## Finding a target band gap among crystals that contain sodium

Here we search 16 crystals that contain sodium for a band gap of 3.612 eV, allowing 0.200 eV. The calculations use PBE0@PBE in GPAW 26.7.0 and treat one candidate at a time. All structures had first been relaxed with PBEsol, and the calculations were then done on those structures. Below, the candidates are listed with their mean atomic mass, which we know beforehand.

```
candidate                  mean atomic mass (u)
NaNbO2 (P6_3/mmc)                          37.0
RbNaLi2O2 (Pmn2_1)                         25.7
KNaF2 (P4/mmm)                             25.0
KNaAl2Te4 (I422)                           78.3
NaH (rock salt)                            12.0
Na2ZnSe2 (Ibam)                            53.9
NaBiF6 (R-3)                               43.2
NaNbO3 (Amm2)                              32.8
Na5InS4 (P2_1/m)                           35.8
NaNbO3 (cubic perovskite)                  32.8
NaClO4 (Cmcm)                              20.4
NaHO (R3m)                                 13.3
NaHSe (Pbcm)                               34.3
Na2CdSe2 (Ibam)                            63.3
Na2SiO3 (Cmc2_1)                           20.3
NaAgCl2 (Pmmn)                             50.4
```

Earlier results for crystals that contain sodium show that those with a higher mean atomic mass mostly have a smaller band gap. We use this to guide the choice of candidates. For NaNbO3 (Amm2), the first crystal we calculate, the band gap is 4.595 eV. The result is above the target. We therefore choose a candidate with a higher mean atomic mass, namely NaBiF6 at 43.2 u, and obtain 6.043 eV. This result for NaBiF6 lies further from the target, which the rule of thumb did not predict. So the mean atomic mass is only part of the picture, and we carry on. Since the value is too high, the next candidate should have a higher mean atomic mass. We take KNaAl2Te4, with 78.3 u, which gives 2.847 eV. A linear estimate gives a mean atomic mass of about 69.9 u. Among the remaining candidates, Na2CdSe2 comes closest at 63.3 u. It gives 2.796 eV. The result for Na2CdSe2 moved away from the target, against the rule of thumb, so the mean atomic mass is not all that counts. We continue the search. We are below the target, and a crystal with a lower mean atomic mass comes next: Na2ZnSe2, at 53.9 u. Its result is 3.537 eV. That matches the target of 3.612 eV, so this is the crystal we wanted, and the search is complete after five runs.